At what biaxial strain in the (100) plane is the strain normal to the plane of AlGa3In2N6 (Cm) equal to −0.44 %, within 0.06 %? We answer with MACE-MPA-0 runs in MACE 0.3.16. Runs are possible only at -1.5, -0.75, +0.75 and +1.5 %.

We begin at −0.75 % and obtain 0.33 %.

So far the result is too high, and a crystal that is stretched in a plane usually gets thinner across it. This points to +0.75 %, which gives −0.32 %.

Not far enough yet. The next run, further along at +1.5 %, gives −0.64 %.

The search ends without a match: +0.75 % and +1.5 % are neighbouring settings whose results bracket −0.44 %, yet both miss the tolerance. Closest is +0.75 % (−0.32 %). Linear interpolation places −0.44 % at about +1.03 %.